Using SevenNet 0.13.0 and SevenNet-0, the Young's modulus of 9 crystals that contain germanium is calculated candidate by candidate until one reaches 50.98 GPa within 7.00 GPa.

Earlier calculations give the following values of volume per atom for the candidates.

| candidate | volume per atom (Å³) |
|---|---|
| W2GeSnO10 (Pm) | 18.2 |
| Zn3In2GeO8 (Cm) | 12.3 |
| Ta2NbGe6 (C222) | 16.5 |
| Si2GeSnO8 (C2) | 16.3 |
| La2SiGeO7 (Cm) | 15.6 |
| Ti3Co2NiSiGe2 (Pm) | 13.6 |
| Ni8Si3Ge5 (Pm) | 13.1 |
| SiGeSnC3 (Cm) | 13.1 |
| Ge2SnN4 (R3m) | 11.5 |

For crystals that contain germanium, a larger volume per atom mostly goes with a lower Young's modulus, as earlier results show. We use this to choose.

We begin with Ge2SnN4 and obtain 222.49 GPa. Too high, then. Next is Ta2NbGe6, whose volume per atom of 16.5 Å³ is larger, and it yields 154.41 GPa. To bring the value down, W2GeSnO10 is calculated (volume per atom 18.2 Å³, larger): 47.60 GPa. That result matches the target of 50.98 GPa, and the search stops after three runs.